The question was which pressure brings the density of SiO2 (Cc) to 2.35 g/cm³, give or take 0.03 g/cm³. I answered it with PBEsol runs in VASP 6.6.1. We can only run it at 0, 2, 4 and 6 GPa.

I began with a run at 0 GPa. It came out at 2.14 g/cm³.

We are too low at this point. It is known that pressure raises the density. That points to 2 GPa, which gives 2.37 g/cm³. This lies within the tolerance of the target. The search took two runs.